Goal: among 12 crystals that contain zinc, find one with a band gap of 1.414 eV within 0.090 eV. The band gap is computed with LDA in CP2K for one candidate after another. Structural relaxation was done separately, with PBE, before the calculations reported here. The table below gives the known mean atomic mass of each candidate.

```
candidate   structure  mean atomic mass (u)
CaZn4CdO6          Cm                  42.5
LaZnNi          P-62m                  87.7
MgZnO2            R3m                  30.4
Zn4B3SbO10         Cm                  32.0
MgZnTe2        Pmc2_1                  86.2
ZnIn2Se4          I-4                  87.3
ZnO          wurtzite                  40.7
Sc2ZnSe4       spinel                  67.3
ZnO         rock salt                  40.7
Zn3Cd3P4        P-43m                  65.7
Mg5ZnO6          C2/m                  23.6
MgZnAg6        P4/mmm                  92.1
```

Earlier results for crystals that contain zinc show that those with a higher mean atomic mass mostly have a smaller band gap. This relation guides the choice among the candidates.

1. For MgZnAg6, the first candidate, I get 0.000 eV.
2. That is too low, so the next candidate should have a lower mean atomic mass. I chose Zn3Cd3P4, whose mean atomic mass is 65.7 u. It gives 0.000 eV.
3. Since the result is below the target, I picked a crystal with a lower mean atomic mass: MgZnO2, at 30.4 u. It gives 1.436 eV.

That matches the target of 1.414 eV, and the search ends after three runs.